The goal is to find, among 12 crystals that contain tantalum, one with a density of states near the Fermi level of 1.28 states/eV per atom ± 0.03 states/eV per atom. Each candidate is calculated with PBE in Quantum ESPRESSO 7.5. The geometries used here were relaxed with LDA in a separate step.

The candidates and their known mean atomic masses are listed here.

| candidate | structure | mean atomic mass (u) |
|---|---|---|
| TaCo3CuW | R3m | 100.9 |
| Ti2TaCo3 | P4/mmm | 75.6 |
| ZrHfTaN3 | P3m1 | 82.1 |
| TiTaSiGe | Pm | 82.4 |
| HfTiTaN3 | P3m1 | 74.9 |
| TaNbC2 | P-6m2 | 74.5 |
| NaSrTa2O6 | Cmmm | 56.9 |
| Ta4Ge3C | P-43m | 119.2 |
| Ti2TaRu3 | P4/mmm | 96.6 |
| TaNbN2 | P-6m2 | 75.5 |
| Sr2TaBiO6 | P4/mmm | 66.1 |
| Ba2TaBiO6 | P4/mmm | 76.1 |

Previous results for crystals that contain tantalum show mean atomic mass and density of states near the Fermi level rising together in most cases, with a higher mean atomic mass usually paired with a higher density of states near the Fermi level. This guides the selection.

We start with ZrHfTaN3. Its density of states near the Fermi level comes out as 0.33 states/eV per atom. The result is below the target. We move to a higher mean atomic mass and try TaCo3CuW (100.9 u), which gives 1.29 states/eV per atom. This is the crystal the search was looking for.